The target is a transverse speed of sound of 3.81 km/s with a tolerance of 0.10 km/s, among 10 crystals that contain ruthenium. Calculations use PBEsol in the unnamed plane-wave code, one candidate at a time.

Known volumes per atom from earlier calculations, one per candidate:

```
candidate    structure  volume per atom (Å³)
PaInRu2        Heusler                17.978
ScTaRu2        Heusler                15.535
Ba2AlRuO6        Fm-3m                12.091
MnRu5Sn6          C2/m                19.202
Ba2TaRuO6        Fm-3m                13.022
Al3PtRhRu         P4mm                13.468
TiAl2Ru3         P-3m1                13.498
Al6Ru              R-3                14.895
ThRu2      cubic Laves                18.071
RhRu2        CdI2 type                13.417
```

The choice follows a trend from earlier results for crystals that contain ruthenium: where the volume per atom is larger, the transverse speed of sound is mostly lower.

For MnRu5Sn6, the first candidate, the calculated transverse speed of sound is 2.68 km/s. The value is too low. Moving to a smaller volume per atom, we take ScTaRu2, whose volume per atom is 15.535 Å³, and obtain 3.10 km/s. To raise the value, the next choice has a smaller volume per atom: TiAl2Ru3, with 13.498 Å³, giving 3.68 km/s. A straight line through the two latest results reaches the target at a volume per atom near 13.041 Å³. Ba2TaRuO6 has the closest volume per atom of the remaining crystals, 13.022 Å³, and yields 3.41 km/s. The result for Ba2TaRuO6 moved away from the target, against the rule of thumb, so the volume per atom is not all that counts. The search continues. Since the value falls short of the target, we pick Ba2AlRuO6, with a smaller volume per atom of 12.091 Å³. Its result is 3.82 km/s. This crystal is the one that was looked for, so the search ends after five runs.